We want the biaxial strain in the (111) plane that brings the Poisson's ratio of InP (zinc blende) to 0.301. A deviation of up to 0.001 is accepted. The runs use PBEsol, in Quantum ESPRESSO. Calculations can be run at -0.75, 0, +0.75 and +1.5 %, and at no other setting.

A first calculation at 0 % gives 0.293. This falls short of the target. One result alone does not show the direction, so the next run is at -0.75 %. It returns 0.301. This meets the target of 0.301. We stop here.